## Mean nearest-neighbour distance of Ga5SbAs4 (R3m) as a function of biaxial strain in the (10-10) plane

The aim is to find the biaxial strain in the (10-10) plane at which Ga5SbAs4 (R3m) has a mean nearest-neighbour distance of 2.461 Å, within 0.002 Å. Method: MACE-MPA-0 in MACE. Runs are possible only at the following settings: -3, -2, -1 and 0 %.

First run: 0 %, result 2.499 Å. -1 % comes next, because stretching a crystal usually moves its atoms apart and the value so far is too high. It gives 2.486 Å. A straight line through the two latest runs points to about -2.9 %. The run at -3 %, closest to it, gives 2.461 Å. This meets the target of 2.461 Å within the tolerance, and the search ends after three runs.

The runs, in the order in which they were carried out, are as follows.

```
strain (%),mean nearest-neighbour distance (Å)
0,2.499
-1,2.486
-3,2.461
```